## Search over pressure for a chosen lattice parameter c of GaAlN2 (R-3m)

The question is at which pressure the lattice parameter c of GaAlN2 (R-3m) reaches 14.1747 Å, within 0.0200 Å. This is answered by calculations with PBEsol in VASP 6.6.1. Calculations can be carried out at 0, 3, 6 and 12 GPa only.

At 0 GPa, a value of 14.3311 Å is obtained. The value so far is too high. Since pressure usually shortens the lattice parameters, the next run uses 6 GPa, which gives 14.2216 Å. The change was in the right direction but too small, so the next run was made further on, at 12 GPa. This gives 14.1219 Å. The search ends without a match. The settings 6 GPa and 12 GPa are neighbours and bracket the target of 14.1747 Å, yet both results lie outside the tolerance. 6 GPa comes closest, giving 14.2216 Å, and linear interpolation places the target at about 8.8 GPa.